Screening of crystals that contain indium by maximum zone-centre phonon frequency without LO shift

Which of 12 crystals that contain indium has a maximum zone-centre phonon frequency without LO shift of 533 cm⁻¹, within 20 cm⁻¹? The maximum zone-centre phonon frequency without LO shift is calculated for one candidate at a time, with MACE-MPA-0 in MACE 0.3.16.

Values of the bulk modulus from earlier calculations are given below for all candidates.

| candidate | bulk modulus (GPa) |
|---|---|
| Mn2AlGaIn2 (P4mm) | 64 |
| In2CO (P-6m2) | 96 |
| YGaIn2N4 (I4/mmm) | 160 |
| AlInNi2 (P4/mmm) | 145 |
| AlIn3SbN3 (R3m) | 102 |
| AlIn4SbP4 (I-4) | 68 |
| Ti2InGe (P6_3/mmc) | 97 |
| AlInO3 (C2/m) | 141 |
| Ga3In2As5 (C2) | 56 |
| InAg5PO6 (P312) | 131 |
| AlInCO (P6_3mc) | 162 |
| AlIn6As7 (Cm) | 55 |

A trend known from earlier results for crystals that contain indium was used: a higher bulk modulus mostly goes with a higher maximum zone-centre phonon frequency without LO shift.

For the first candidate, AlInO3, a value of 741 cm⁻¹ is found. With the result too high, In2CO is taken next, as its bulk modulus of 96 GPa is lower. It gives 310 cm⁻¹. A straight line through the last two results puts the target at a bulk modulus of about 119 GPa. Of the remaining candidates, InAg5PO6 comes closest (131 GPa), and it gives 635 cm⁻¹. Since the value is too high, a candidate with a lower bulk modulus is chosen. AlIn3SbN3 (102 GPa) gives 538 cm⁻¹. The target 533 cm⁻¹ is thereby met, so this crystal was taken as the one looked for.